Our task is to find a crystal. It should have an effective electron mass of 0.37 mₑ, within 0.02 mₑ. The candidates are 9 crystals of three elements, and we calculate them one by one with PBE in GPAW.

We already know the minimum direct gap for every candidate from earlier calculations. Here they are.

| candidate | structure | minimum direct gap (eV) |
|---|---|---|
| BaLi2S2 | P-3m1 | 3.060 |
| MgCO3 | R-3c | 5.672 |
| LiAuTe | Fddd | 1.670 |
| SiGeC14 | Imm2 | 1.526 |
| In2CdS4 | spinel | 1.165 |
| Mg6TeS5 | P3m1 | 1.312 |
| HfSi5C6 | R3 | 2.084 |
| Sr2ZnP2 | Ibam | 1.090 |
| Ge3Sn3N8 | C2 | 0.505 |

We can use earlier results for crystals of three elements. In these, a larger minimum direct gap usually comes with a larger effective electron mass. So the minimum direct gap helps us choose.

The first candidate is MgCO3. Its effective electron mass comes out as 1.17 mₑ. The value lies above the target. The next candidate should have a smaller minimum direct gap. HfSi5C6 has 2.084 eV, and it gives 0.46 mₑ. By a straight line through the last two points, the target lies near 1.629 eV in minimum direct gap. LiAuTe (1.670 eV) is nearest and gives 0.38 mₑ. This crystal fits. The search is over.